The question is which of 10 crystals of space group Imm2 has a volume per atom within 0.5 Å³ of 26.7 Å³. MACE-MPA-0 calculations in MACE are done for one candidate at a time. The table lists the mean atomic mass of the candidates, which is already available.

| candidate | mean atomic mass (u) |
|---|---|
| Sr6GeSnO2 | 75 |
| Al2MoB2 | 34 |
| BaCaNb2O6 | 46 |
| Ca3ZnO4 | 31 |
| Al5As2P3 | 38 |
| HfTiNb2Si8 | 53 |
| MgCdHgTe3 | 120 |
| Al3Sb2P | 59 |
| Al5SbAs3P | 51 |
| RbDyPdO3 | 67 |

For crystals of space group Imm2, earlier results indicate that the volume per atom is mostly larger when the mean atomic mass is higher. This rule guided the next choice. The first calculation is for Al5SbAs3P and gives 23.9 Å³. Since the value is too low, the next candidate should have a higher mean atomic mass. Al3Sb2P (59 u) is chosen and gives 26.2 Å³. This crystal is therefore the one that was looked for.